I looked for the biaxial strain in the (001) plane that brings the volume per atom of Mg2Pb3SeS4 (Imm2) to 24.26 Å³, within 0.05 Å³, using PET-MAD-S 1.6 in UPET and trying one setting after another. I should add that I can only run the calculations at 0, +1, +2 and +3 % and at nothing in between.

My starting point was 0 %, and the result there was 23.96 Å³.

Since the value was too low and stretching a crystal usually gives it more volume, the sensible next step was +2 %. It gave 24.58 Å³.

On a straight line through the previous two points the target falls at about +1.0 %. Taking the nearest setting, +1 %, gave 24.27 Å³.

Since this lies within the tolerance, the search was complete after three runs.